r2SCAN calculations in the unnamed plane-wave code are used to find the isotropic strain at which PbTiO3 (P4mm) has a width of the top valence band of 2.05 eV, to within 0.04 eV. Calculations can be done at -4.18, -0.83, 0 and +5.26 % only.

Run 1 at 0 % yields 1.61 eV. This is too low, but one point gives no direction. Trying -0.83 %, which gives 1.68 eV. From a linear estimate, the target lies at about -5.22 %. Running the nearest setting, -4.18 %: 2.04 eV. This meets the target within the tolerance, and no further runs are needed.

The table gives every run in the order it was carried out.

| strain (%) | top valence band width (eV) |
|---|---|
| 0 | 1.61 |
| -0.83 | 1.68 |
| -4.18 | 2.04 |